**Matching a wanted band gap within a set of crystals that contain nitrogen**

Here we have 13 crystals that contain nitrogen. We want one whose band gap is 2.99 eV, give or take 0.10 eV. The runs use PBE in VASP, one candidate at a time.

For each candidate, earlier calculations provide the mean nearest-neighbour distance. The following table collects them.

| candidate | structure | mean nearest-neighbour distance (Å) |
|---|---|---|
| Si4SN4O | Cm | 1.75 |
| Y2ScAlN4 | I4/mmm | 2.28 |
| B4P3N | Pmm2 | 1.78 |
| TaNb4C4N | Amm2 | 2.26 |
| Al5Ga3N8 | P-4 | 1.92 |
| In8P3N5 | P3m1 | 2.29 |
| In4AsP2N | R3m | 2.45 |
| HfNb3N4 | Pm-3m | 2.22 |
| MgSc4ZnN4F4 | F-43m | 2.06 |
| Ta2NbN3 | P-62m | 2.10 |
| HfSi2PbN4O2 | P1 | 1.79 |
| Al2GaInN4 | P-42m | 1.96 |
| Y2Sc4Al3GaIn2N12 | C2 | 2.14 |

Among crystals that contain nitrogen, a larger mean nearest-neighbour distance mostly goes with a smaller band gap. Earlier results show this. It guides our choice. The first candidate is Si4SN4O. Its band gap comes out as 4.60 eV. Too high. We need a larger mean nearest-neighbour distance, so we take Al2GaInN4 (1.96 Å). It gives 1.77 eV. The straight line through the last two results reaches the target at a mean nearest-neighbour distance of about 1.87 Å, and Al5Ga3N8 (1.92 Å) is closest among those left. It gives 3.01 eV. With this crystal the search is complete.